Selection by band gap within a set of crystals that contain aluminium

This search covers 12 crystals that contain aluminium. The target is a band gap of 4.32 eV, within 0.20 eV. MS2 calculations in VASP 6.6.1 are run for one candidate at a time. The geometries used here come from an earlier relaxation with PBE.

The table below lists the mean atomic mass of each candidate, which is already known.

| candidate | mean atomic mass (u) |
|---|---|
| AlAg (R-3m) | 67.4 |
| BeAl2O4 (Pnma) | 18.1 |
| AlInI6O18 (P3) | 45.8 |
| AlN (wurtzite) | 20.5 |
| Al2InBSb4 (P3m1) | 83.3 |
| Al2CoNi (P4/mmm) | 42.9 |
| Al12SbAs9P2 (Pm) | 49.2 |
| Hf3Al3C5 (P6_3/mmc) | 61.5 |
| Al5InAs5P (Cm) | 54.6 |
| TaAlSiC (R3m) | 62.0 |
| LaAlO3 (R-3c) | 42.8 |
| AlInCdO4 (Imma) | 45.5 |

Earlier results for crystals that contain aluminium show that those with a higher mean atomic mass mostly have a smaller band gap. This trend guides the choice of candidates. The calculation for AlInI6O18 comes first. It yields 3.59 eV. The value is below the target. The next candidate needs a lower mean atomic mass. LaAlO3 has 42.8 u and gives 4.26 eV. This crystal fulfils the target of 4.32 eV. The search is complete.